For MoSeS (single layer), the aim was to find the biaxial strain in its plane at which the band gap reaches 1.054 eV, to within 0.060 eV. The calculations were made with PBEsol in GPAW 26.7.0. All structures had first been relaxed with r2SCAN, and the calculations were made on those. Please keep in mind that the runs are restricted to -3, -1.5, 0, +1.5 and +3 %.

The calculation at 0 %, the first of the series, gave 1.478 eV.

This value is too high. As one run does not show which way to go, I tried +3 % next, which gave 0.885 eV.

A linear estimate from the last two runs places the target at about +2.1 %. I ran the nearest available setting, +1.5 %, and obtained 1.171 eV.

Neither +1.5 % nor +3 % gives a result within the tolerance, although these two settings are neighbours and their results lie on either side of 1.054 eV. Of the two, +1.5 % comes closest with 1.171 eV. Interpolating linearly between them would put 1.054 eV at about +2.1 %.